Which of 12 crystals of space group Pmmn has a shear modulus of 42 GPa, within 5 GPa? We calculate the shear modulus with PET-OMAD-S in UPET 0.3.1, one candidate at a time. From earlier calculations we already know the volume per atom of every candidate. Here they are:

```
candidate  volume per atom (Å³)
AlAg                     16.087
WMoSi4                   13.326
RuC2                      9.617
AlNi                     11.892
YScN2                    12.735
Ag2PdSn                  17.127
Al4CuIr                  16.282
V2O5                     12.843
MgCdO2                   11.254
Nb2O5                    13.936
AlCu                     13.210
ZrTiC2                   11.343
```

To choose the next candidate, we use a trend seen in earlier results for crystals of space group Pmmn: those with a larger volume per atom mostly have a lower shear modulus.

1. Our first run is for AlNi, which gives 62 GPa.
2. Since we are above the target, we move to a larger volume per atom and try YScN2, with a volume per atom of 12.735 Å³. This gives 135 GPa.
3. The result for YScN2 moved away from the target, against the rule of thumb. So the volume per atom is not all that counts. We continue the search. Since we are above the target, we move to a larger volume per atom and try Ag2PdSn, with a volume per atom of 17.127 Å³. This gives 32 GPa.
4. From a linear estimate based on the last two runs, the target should lie at a volume per atom near 16.701 Å³. The closest candidate left is Al4CuIr, with 16.282 Å³. Its result is 38 GPa.

The result is within the tolerance, and this crystal is the one the search was after.